Dependence of the band gap of BaZr2SnO6 (Pmm2) on biaxial strain in the (001) plane

For BaZr2SnO6 (Pmm2), the biaxial strain in the (001) plane is sought at which the band gap equals 3.08 eV, with a tolerance of 0.01 eV. The values are obtained from calculations with r2SCAN in VASP. For this purpose, computations are limited to the values -1, -0.5, 0, +0.5 and +1 %.

A first calculation is carried out at +0.5 % and returns 3.10 eV. The value exceeds the target, but one run gives no indication of the direction to take. A second run at −0.5 % gives 3.14 eV. A straight line through the last two runs reaches the target at about +1.00 %. The nearest available setting is +1 %, which gives 3.08 eV. This value lies within the tolerance, and the search concludes.

The complete set of runs is given in the table below, in chronological order.

| strain (%) | band gap (eV) |
|---|---|
| 0.5 | 3.10 |
| −0.5 | 3.14 |
| 1 | 3.08 |